The question here is which of 15 crystals that contain scandium has a mean nearest-neighbour distance of 2.04 Å, within 0.04 Å. The mean nearest-neighbour distance is calculated for one candidate at a time with WC in GPAW. Each candidate's mean atomic mass is known in advance, as the following table shows.

| candidate | mean atomic mass (u) |
|---|---|
| ScPdP (half-Heusler) | 61 |
| Sc2Pd2Pb (P4/mbm) | 102 |
| ScTaO4 (I-4m2) | 48 |
| ScAgS2 (P3m1) | 54 |
| Sc4ZnCdO8 (F-43m) | 35 |
| YSc2N3 (Immm) | 37 |
| ScGa3O6 (R3) | 35 |
| Sc3C2I (P-3m1) | 48 |
| LiSc2Rh (Heusler) | 50 |
| ScInO3 (P3m1) | 42 |
| ScAlGa2O6 (R3) | 31 |
| ScSe (rock salt) | 62 |
| ScGa2InO6 (R3) | 40 |
| ScBN2 (R3m) | 21 |
| ScC2 (P6/mmm) | 23 |

Earlier results for crystals that contain scandium show that those with a higher mean atomic mass mostly have a larger mean nearest-neighbour distance. This guides the choice among the candidates.

A first calculation for Sc3C2I yields 2.41 Å.

Next comes ScAlGa2O6, chosen for its lower mean atomic mass of 31 u because the last result was too high, and it yields 1.94 Å.

Since the value is too low, a crystal with a higher mean atomic mass is chosen next. This is YSc2N3, with 37 u, and it gives 2.25 Å.

Too high a result points to a lower mean atomic mass, and Sc4ZnCdO8, at 35 u, is calculated next, yielding 2.07 Å.

With this result inside the tolerance, the search among crystals ends after four runs.